# Mean nearest-neighbour distance among crystals that contain ruthenium

Task: pick out, from 15 crystals that contain ruthenium, one with a mean nearest-neighbour distance of 2.6800 Å (within 0.0200 Å). The mean nearest-neighbour distance comes from PBEsol runs in the unnamed code, one crystal per run. The known values of mean atomic mass for the candidates are as follows.

| candidate | mean atomic mass (u) |
|---|---|
| RuTe2 (Pa-3) | 119 |
| RuGe2 (I4/mcm) | 82 |
| TiTaRuW (F-43m) | 128 |
| TiAgIrRu (P3m1) | 112 |
| NbRuGe2 (I-4m2) | 85 |
| RuPbO3 (Imma) | 71 |
| Al5Co4Ru (P4/mmm) | 47 |
| BaSrRu2O6 (Amm2) | 52 |
| Al4Co2CuRu (I4/mmm) | 49 |
| RuWO5 (Amm2) | 52 |
| Al4RuOs (P2_1/c) | 67 |
| AlCoCuRu (P4mm) | 63 |
| Ba2SrRuSe6 (R-3) | 94 |
| TiRu2Mo (P4/mmm) | 86 |
| NiRuSi4 (P4/mmm) | 45 |

Earlier results for crystals that contain ruthenium show a pattern. Those with a higher mean atomic mass mostly have a larger mean nearest-neighbour distance. This guides our choice.

1. Start with NiRuSi4. The calculated mean nearest-neighbour distance is 2.3536 Å.
2. The result is below the target. We move to RuGe2, with a higher mean atomic mass of 82 u. Its result is 2.5439 Å.
3. A straight line through the last two results puts the target at a mean atomic mass of about 108 u. Of the candidates left, TiAgIrRu comes nearest, at 112 u, and it gave 2.6763 Å.

The search ends here. This crystal is the one.